H11C19 (P2_1/c): pressure for a specified minimum optical phonon frequency

At which pressure does H11C19 (P2_1/c) have a minimum optical phonon frequency of 35.9 cm⁻¹, within 0.5 cm⁻¹? This is determined with PET-MAD-S 1.6+D3(BJ) calculations in UPET. Calculations can be set up at 0, 0.5, 1 and 2 GPa and at no other settings.

A first calculation at 0 GPa yields 30.7 cm⁻¹. The opening run at the end of the available range fell short of the target. With one side excluded, 0.5 GPa is tried next. It gives 33.6 cm⁻¹. A straight-line estimate gives about 0.90 GPa. The nearest setting, 1 GPa, yields 36.1 cm⁻¹. At 1 GPa, with 36.1 cm⁻¹, the target of 35.9 cm⁻¹ is met. The search took three runs.